At which biaxial strain in the (010) plane does the density of OsB2 (Pmmn) reach 12.23 g/cm³, within 0.03 g/cm³? Calculations with PBE in SIESTA answer this. Only the settings -1.2, 0, +1.2 and +2.4 % are available for a run, and the search stays within them.

The first run, at 0 %, gives 12.64 g/cm³. At this point the value is too high. The next run uses +1.2 %, because stretching a crystal usually lowers its density, and it gives 12.44 g/cm³. A linear estimate gives about +2.5 %. Since +2.4 % is the nearest available setting, we run it and get 12.24 g/cm³. That is close enough to the target of 12.23 g/cm³, and the search ends here.